For Si3C (R3m), which thickness of a film with (11-20) faces gives a surface energy of 1.031 J/m², within 0.010 J/m²? I find out by running PBEsol calculations in GPAW. I can only run the calculations at 5.1, 6.8, 8.5 and 10.2 Å, so the answer must be picked from these settings.

I start at 6.8 Å and get 1.123 J/m². The value is above the target. With a single run I cannot tell the direction, so I try 5.1 Å next and get 1.175 J/m². The last step went the wrong way, so I try 8.5 Å, on the other side. This gives 1.030 J/m². Close enough: the search finishes here, after three runs in total.

I summarize the runs described so far in this table, keeping the order in which they were done.

```json
[
  {"thickness (Å)": 6.8, "surface energy (J/m²)": 1.123},
  {"thickness (Å)": 5.1, "surface energy (J/m²)": 1.175},
  {"thickness (Å)": 8.5, "surface energy (J/m²)": 1.030}
]
```